Using PBE in ABINIT 10.8.3, runs at several settings of the biaxial strain in the (0001) plane are made until the band gap of SiC (wurtzite) lies within 0.01 eV of 2.44 eV. Calculations are available only at -0.75, 0, +0.75 and +1.5 %.

At 0 %, the first run yields 2.31 eV. The result is too low. With only one point the direction is unknown, so the next run is at +1.5 %, giving 2.44 eV. This run is within the tolerance, and the search concludes after two runs.